The aim here is to find the strain along [001] under uniaxial stress at which Zr2HfTiO8 (P-42m) has a volume per atom of 10.78 Å³, within 0.01 Å³, using PBEsol calculations in Quantum ESPRESSO. The permitted settings are fixed at -1.5, 0, +1.5 and +3 %, and no other values can be requested.

At 0 %, the initial run yields 10.70 Å³. At this point the result is too low. It is known that stretching a crystal usually gives it more volume, so the search moves to +1.5 %, obtaining 10.78 Å³. This lies within the tolerance, so the search ends.